For 14 crystals of space group I4mm, the aim was to find one with a transverse speed of sound of 1.9 km/s, within 0.1 km/s. The transverse speed of sound was obtained one candidate at a time, with PET-OMat-S in UPET.

Earlier calculations have already provided the mean nearest-neighbour distance of every candidate. These values are listed here:

```
candidate     mean nearest-neighbour distance (Å)
MnCoNi                                       2.43
HfTi3NbN5                                    2.14
HfTaWC3                                      2.21
Ti2V2Si4As3P                                 2.55
Ti2VCN2                                      2.08
Nb2V2Si4As3P                                 2.56
WSiGe                                        2.65
CoW2Si3Ge3                                   2.54
AlCuRu                                       2.55
NaRhGe3                                      2.61
NbCrWSi6                                     2.55
Cu2AgAuSn2                                   2.72
Hf2TiNb2C5                                   2.22
CaZn3Ga                                      2.68
```

The candidates were chosen with the help of earlier results for crystals of space group I4mm, in which a larger mean nearest-neighbour distance mostly goes together with a lower transverse speed of sound.

First, MnCoNi was calculated, with a result of 3.5 km/s. The result exceeded the target, and Cu2AgAuSn2, whose mean nearest-neighbour distance was 2.72 Å, was chosen for its larger mean nearest-neighbour distance. It gave 1.6 km/s. By a linear estimate through the last two results, the target lies at a mean nearest-neighbour distance of about 2.67 Å. Among the remaining candidates, CaZn3Ga is closest, at 2.68 Å, and gave 1.9 km/s. With this value the target of 1.9 km/s is reached within the tolerance, and this crystal was taken as the answer after three runs.